The task is to find the share of Sr replaced by Ba at which SrS (rock salt) has a band gap of 2.32 eV, within 0.04 eV, using PBEsol calculations in GPAW 26.7.0. The structures themselves come from an earlier relaxation with PBE. The calculations can only be run at a fixed set of settings: 0, 25, 75 and 100 %.

To begin with, a calculation at 25 % yields 2.22 eV. This lies below the target. A second run at 0 % is needed to find the direction, and it gives 2.40 eV. Here the search comes up empty. Results for the neighbouring settings 0 % and 25 % enclose the target of 2.32 eV, but both miss the tolerance. Closest is 0 %, at 2.40 eV, and a straight line between the two results meets the target near 11 %.